# Selecting from crystals of three elements by minimum direct gap

There are 13 candidates, all of them crystals of three elements. We want one with a minimum direct gap of 3.0 eV, accurate to 0.1 eV. The calculations use r2SCAN, run in VASP. For each candidate, the mean nearest-neighbour distance is known from earlier work. We list them here.

```
candidate     structure  mean nearest-neighbour distance (Å)
Sr2TiO4          I4/mmm                                 2.11
AlAgS2             Amm2                                 2.30
Al5As2P3             C2                                 2.39
CsCd4As3         P4/mmm                                 2.88
AlCuS2             R-3m                                 2.20
InBP2               R3m                                 2.13
Tl3GeF7          P4/mbm                                 2.18
ZrCoBi     half-Heusler                                 2.68
Ca4CBr4          I4/mmm                                 2.80
MgZrS3               Cm                                 2.48
MgCdTe2           I-42d                                 2.81
Si3SnO8              P3                                 1.64
Hf2N2O            P-3m1                                 2.15
```

Earlier results give us a guide for crystals of three elements. In them, the mean nearest-neighbour distance and the minimum direct gap mostly move in opposite directions. So a larger mean nearest-neighbour distance points to a smaller minimum direct gap.

A first calculation for AlCuS2 yields a minimum direct gap of 2.3 eV. The last result lies below the target. We pick Sr2TiO4, since its mean nearest-neighbour distance of 2.11 Å is smaller. Its result is 2.6 eV. Too low. Next comes Si3SnO8, with a smaller mean nearest-neighbour distance of 1.64 Å. It yields 4.2 eV. Consider the range that the search rule and the earlier results allow. The wanted mean nearest-neighbour distance lies between 1.64 Å and 2.11 Å. We check the untried candidates against this range. None of them falls inside it. The best result remains 2.6 eV, obtained for Sr2TiO4.